The question here is which of 11 crystals that contain copper has a density of states near the Fermi level of 0.361 states/eV per atom, within 0.040 states/eV per atom. The density of states near the Fermi level is calculated one candidate at a time with LDA in ABINIT. The crystal structures used here had been relaxed beforehand with a different method, PBEsol. Each candidate's mean atomic mass is known in advance and appears in the table below.

| candidate | structure | mean atomic mass (u) |
|---|---|---|
| Al2Cu | P4/mmm | 39.17 |
| ZnCuP | half-Heusler | 53.30 |
| TiCu | Pnma | 55.71 |
| CuIr2 | P4/mmm | 149.33 |
| CoCu2Pt | Pmmm | 95.28 |
| CsCuCl3 | P6_3/mmc | 60.56 |
| TaCu2W | Heusler | 122.97 |
| TiCu | P4/nmm | 55.71 |
| Al3Cu | R-3m | 36.12 |
| CuC6 | P6/mmm | 19.37 |
| AlCuO2 | R3m | 30.63 |

For crystals that contain copper, previous calculations suggest that a higher mean atomic mass usually goes together with a higher density of states near the Fermi level. The search made use of this trend.

The search starts with TaCu2W, which gives 1.130 states/eV per atom. The value is too high. The next choice is therefore TiCu (Pnma), which has a lower mean atomic mass of 55.71 u, and its result is 1.215 states/eV per atom. With TiCu (Pnma), the value moved away from the target instead of closer, which shows that the mean atomic mass does not decide everything. The search therefore continues. Since the result is above the target, a crystal with a lower mean atomic mass is chosen next. This is CuC6, whose mean atomic mass is 19.37 u, and it gives 0.260 states/eV per atom. The last two results give a straight line. The target lies at a mean atomic mass of about 23.21 u. Of the candidates left, AlCuO2 is closest (30.63 u). It gives 0.365 states/eV per atom. This result is close enough to the target of 0.361 states/eV per atom, so the search ends with this crystal after four runs.